## Setting the volume per atom of Cd6Te3SeS2 (Cm) by varying the biaxial strain in the (001) plane

The biaxial strain in the (001) plane at which the volume per atom of Cd6Te3SeS2 (Cm) reaches 29.314 Å³, within 0.050 Å³, is sought by calculations with LDA in VASP 6.6.1. Calculations are available for -2, -1, 0, +1 and +2 % only.

The search is started at -2 %, which gives 28.379 Å³.

The result is too low, and stretching a crystal usually gives it more volume. The next setting is therefore -1 %, for which 28.625 Å³ is obtained.

From the last two runs, a straight line suggests about +1.8 %. The closest setting available is +2 %, which yields 29.280 Å³.

The target is thus met within the tolerance after three runs.